Question: which of 12 sheets that contain tungsten has an ionisation energy of 5.05 eV, within 0.04 eV? Method: PBE+D3(BJ) in VASP 6.6.1, one candidate per run.

Earlier calculations give the mean nearest-neighbour distance of each candidate. They are listed below.

```
candidate          form  mean nearest-neighbour distance (Å)
WMo2Se2S4  single layer                                 2.43
TaWS4      single layer                                 2.43
WSeS       single layer                                 2.46
W5Se4S6    single layer                                 2.44
WO2            2 layers                                 2.05
WS2            5 layers                                 2.41
Au2WS4         3 layers                                 2.33
V2WMoO10   single layer                                 1.73
WTeS       single layer                                 2.51
W2MoS6     single layer                                 2.41
WTeSe      single layer                                 2.61
W2Se3S     single layer                                 2.47
```

Within sheets that contain tungsten, the ionisation energy is mostly lower where the mean nearest-neighbour distance is larger. Earlier results show this trend. It guides which candidate comes next.

1. The first run is for V2WMoO10. Its ionisation energy is 5.76 eV.
2. Above the target. The search turns to Au2WS4, whose mean nearest-neighbour distance is 2.33 Å, a larger value. Its result is 5.07 eV.

The crystal meets the target. No further candidates are needed.